### The minimum direct gap of Li2TaNbO6 (R-3) as a function of biaxial strain in the (0001) plane

The aim is to find the biaxial strain in the (0001) plane at which the minimum direct gap of Li2TaNbO6 (R-3) reaches 2.89 eV, within 0.01 eV. This is determined by a series of PBEsol calculations in Quantum ESPRESSO 7.5. Calculations are available only at the following settings: -2.4, -1.2, 0, +1.2 and +2.4 %.

A first calculation is made at -2.4 % and returns 3.08 eV.
The first run used the extreme setting, and the value it gave is too high. Only settings on one side of the range remain, so -1.2 % is tried next. It gives 3.06 eV.
The direction of the last step was correct, but its size was insufficient. At 0 %, further along, the result is 3.00 eV.
The last two results, joined by a straight line, point to about +2.2 %. Calculation at the nearest available setting, +2.4 %, returns 2.89 eV.
This value satisfies the tolerance, and the search therefore ends.

All runs of this study are tabulated below in the order of their execution.

```
strain (%)  minimum direct gap (eV)
-2.4                           3.08
-1.2                           3.06
0                              3.00
2.4                            2.89
```